Among 11 sheets that contain selenium, we looked for one with an effective hole mass of 0.324 mₑ, allowing 0.020 mₑ, and evaluated the candidates one by one with PBE+D3(BJ) in VASP.

The band gap of every candidate is available from earlier calculations and is collected here.

```
candidate             form  band gap (eV)
W4Se7S            2 layers            1.3
Pt2Sn2SeS7    single layer            1.6
WMo2Se4S2     single layer            1.6
ScSb3Te4Se2   single layer            0.8
ZrHf3Se8      single layer            0.4
InBiTe2Se     single layer            0.6
Zr2Se3S3          2 layers            0.3
Sn4Se5S3          2 layers            0.7
Bi2Sb2Te4SeS  single layer            0.9
PtSnSeS3          2 layers            1.0
TiPt2Se4S2        2 layers            0.3
```

Earlier results for sheets that contain selenium show that those with a larger band gap mostly have a larger effective hole mass, which guides the choice among these candidates. The first candidate is ScSb3Te4Se2, whose effective hole mass comes out as 0.711 mₑ. The value is above the target, and the next candidate therefore has a smaller band gap. For Zr2Se3S3, with 0.3 eV, the result is 0.242 mₑ. A linear estimate from the last two results points to a band gap of about 0.4 eV. Among those left, ZrHf3Se8 (0.4 eV) is closest, with a result of 0.173 mₑ. Against the rule of thumb, ZrHf3Se8 took the value further from the target, which shows that the band gap alone does not decide the outcome. The search went on. Since the result is too low, we chose InBiTe2Se, whose band gap is larger at 0.6 eV, and obtained 0.245 mₑ. This is too low, so we turned to a crystal with a larger band gap: Sn4Se5S3, whose band gap is 0.7 eV, gives 0.318 mₑ. The target, 0.324 mₑ, is thus matched within the tolerance, and the search ends with this crystal after five runs.